This search covers 11 films with (100) faces that contain selenium. The target is a surface energy of 0.260 J/m², within 0.010 J/m². We run PET-OMAD-S in UPET 0.3.1 for one candidate at a time.

Earlier calculations give the mean nearest-neighbour distance of each candidate. The table lists them.

\begin{tabular}{lrrr}
\hline
candidate & crystal structure & film & mean nearest-neighbour distance (Å) \\
\hline
Cd3Se2S(100) & I-4m2 & 4.3 Å & 2.507 \\
Hg3Te2Se(100) & I-4m2 & 4.5 Å & 2.668 \\
In2AgAsSe2(100) & I-4m2 & 6.4 Å & 2.589 \\
CuBiSeO(100) & P4/nmm & 7.7 Å & 2.267 \\
Mg2SeS(100) & Pmmn & 3.8 Å & 2.410 \\
MgHg2Te2Se(100) & I-4m2 & 4.6 Å & 2.667 \\
Zn5Se3S2(100) & I-4m2 & 8.0 Å & 2.324 \\
Cd5Te3Se2(100) & I-4m2 & 9.0 Å & 2.669 \\
MgCd4Se4S(100) & Imm2 & 4.3 Å & 2.510 \\
Li2Bi2Se3S(100) & Imm2 & 11.2 Å & 2.653 \\
ZrHfSe4(100) & I-4m2 & 10.5 Å & 2.541 \\
\hline
\end{tabular}

Which candidate comes next? For films with (100) faces that contain selenium, earlier results help. A larger mean nearest-neighbour distance there mostly means a lower surface energy.

Candidate 1 is CuBiSeO(100). We get a surface energy of 0.525 J/m². The value is above the target. So the next crystal should have a larger mean nearest-neighbour distance. MgCd4Se4S(100) has 2.510 Å, and it gives 0.332 J/m². We draw a straight line through the last two results. It points to a mean nearest-neighbour distance of about 2.601 Å. The closest remaining crystal is In2AgAsSe2(100) (2.589 Å). Its result is 0.468 J/m². Against the rule of thumb, In2AgAsSe2(100) moves us away from the target. The mean nearest-neighbour distance is clearly not all that counts. The search continues. Since the value is above the target, a crystal with a larger mean nearest-neighbour distance comes next. Cd5Te3Se2(100), whose mean nearest-neighbour distance is 2.669 Å, yields 0.267 J/m². This is the crystal we were looking for.